Step by step: reaching a chosen minimum direct gap in Ge2SiN4 (P2_1/m) by changing the biaxial strain in the (001) plane

Here we search for the biaxial strain in the (001) plane that gives Ge2SiN4 (P2_1/m) a minimum direct gap of 4.680 eV, with a tolerance of 0.010 eV, by running GLLB-SC calculations in GPAW 26.7.0. The geometry of each crystal comes from an earlier relaxation with r2SCAN, a separate method. Runs are available at 0, +0.5, +1 and +1.5 % and at no other settings.

Our starting point is 0 %, which gives 4.754 eV. The value from the first run, made at the end of the range, is too high. The remaining settings all lie on one side, so +1 % comes next. It yields 4.614 eV. Drawing a straight line through the last two results, we expect the target near +0.53 %. We run at +0.5 %, the closest setting we can use, and get 4.686 eV. This lies within the tolerance, so we are done.

The runs described so far are summarised below, in the order in which they were done.

\begin{tabular}{lr}
\hline
strain (\%) & minimum direct gap (eV) \\
\hline
0 & 4.754 \\
1 & 4.614 \\
0.5 & 4.686 \\
\hline
\end{tabular}